This search looked for the strain along [0001] under uniaxial stress that brought the density of Sb2TeSe2 (R-3m) to 5.87 g/cm³, within 0.01 g/cm³, using rVV10 calculations in VASP 6.6.1. No runs were possible at settings other than -2, -1, 0, +1 and +2 %.

At 0 %, the first result was 5.82 g/cm³. The last value was too low. The next setting, -2 %, was taken from the side indicated by the fact that stretching a crystal usually lowers its density, and the run gave 5.87 g/cm³. This met the target within the tolerance. In all, two runs were made.